Finding the biaxial strain in the (001) plane that gives Zr3HfO8 (Amm2) a chosen minimum direct gap

Calculations with HSE06@PBE in GPAW 26.7.0 are used to find out at which biaxial strain in the (001) plane the minimum direct gap of Zr3HfO8 (Amm2) equals 5.98 eV, within 0.04 eV. The structures were not relaxed with the same method: that step was done earlier with PBEsol. Only the following settings are available for runs: -3, -1.5, 0, +1.5 and +3 %.

A first calculation at 0 % yields 6.27 eV. The first value lies above the target. To learn which way to move, we add a run at −3 %, giving 6.49 eV. From a straight line through the last two points we estimate +4.0 %. The closest setting available is +3 %, giving 5.64 eV. We now know the target lies between 0 % and +3 %. So we choose +1.5 % and obtain 5.97 eV. That is within the tolerance, and the search is complete. An interpolation between the runs places the exact value of 5.98 eV at about +1.45 %.